**Search among crystals of space group P3m1 for a target elastic constant C11**

Here, 16 crystals of space group P3m1 are candidates, and the task is to find one whose elastic constant C11 is 153 GPa, within 20 GPa. Elastic constant C11 is calculated for each in turn with SevenNet-0 in SevenNet 0.13.0. For the candidates, earlier calculations provide the volume per atom listed here.

```json
[
  {"candidate": "MgCoO2", "volume per atom (Å³)": 12.288},
  {"candidate": "BaSnCO", "volume per atom (Å³)": 20.342},
  {"candidate": "FeCo4Ni", "volume per atom (Å³)": 10.878},
  {"candidate": "Zn3Te2Se", "volume per atom (Å³)": 27.567},
  {"candidate": "TaNbN2", "volume per atom (Å³)": 13.333},
  {"candidate": "MgNiCu", "volume per atom (Å³)": 13.707},
  {"candidate": "AlInCo2Cu2", "volume per atom (Å³)": 13.877},
  {"candidate": "TaWMoN3", "volume per atom (Å³)": 10.579},
  {"candidate": "Zn2Cd2TeSe3", "volume per atom (Å³)": 28.237},
  {"candidate": "TiTaNb2Co8", "volume per atom (Å³)": 12.658},
  {"candidate": "AuBS2", "volume per atom (Å³)": 15.959},
  {"candidate": "AlGa2N3", "volume per atom (Å³)": 11.361},
  {"candidate": "Co3NiSiSn", "volume per atom (Å³)": 12.256},
  {"candidate": "AlGa5As5P", "volume per atom (Å³)": 23.243},
  {"candidate": "TaWCN", "volume per atom (Å³)": 10.928},
  {"candidate": "ZrHfTiN3", "volume per atom (Å³)": 11.211}
]
```

In earlier results for crystals of space group P3m1, crystals with a larger volume per atom mostly show a lower elastic constant C11, and the candidates are chosen accordingly. Starting with AlGa2N3, the elastic constant C11 comes out as 345 GPa. Since the result is too high, BaSnCO is chosen for its larger volume per atom (20.342 Å³). It gives 111 GPa. Since the result is too low, AuBS2 is chosen for its smaller volume per atom (15.959 Å³). It gives 48 GPa. Contrary to the rule of thumb, the value for AuBS2 is further from the target, so more than volume per atom matters. The search proceeds. MgCoO2 follows, as its volume per atom of 12.288 Å³ is smaller and the last result was too low. The result is 162 GPa. This is within the tolerance of the target, so this crystal is the one sought.